Goal: a lattice parameter a of 5.921 Å for Ga2Pt (antifluorite), within 0.005 Å, by adjusting the pressure. All runs use PBE in GPAW 26.7.0. The workflow only runs at a fixed set of settings, so I can choose among 0, 2, 4 and 6 GPa and no other values.

The first run, at 0 GPa, gives 6.012 Å. At this point the result was too high. It is known that pressure usually shortens the lattice parameters, so the next run used 2 GPa and gave 5.977 Å. The straight line through the last two results crosses the target at about 5.2 GPa. At the nearest setting, 6 GPa, I get 5.919 Å. The search is complete after three runs, as the result falls within the tolerance.

Below is the full list of runs described above, from first to last.

| pressure (GPa) | a (Å) |
|---|---|
| 0 | 6.012 |
| 2 | 5.977 |
| 6 | 5.919 |